**Target change in volume per atom for BaO (NiAs type): search over the pressure**

We search for the pressure that brings the change in volume per atom of BaO (NiAs type) to -8.69 % ± 0.50 %. All runs use r2SCAN in VASP. The choice of setting is limited to 4, 8, 12 and 16 GPa.

First run: 4 GPa, giving -4.70 %. The starting setting was at the edge of the range, and its value is too high. So the search can only move one way. Next is 8 GPa, with a result of -8.43 %. That is close enough to -8.69 %. No further runs are needed.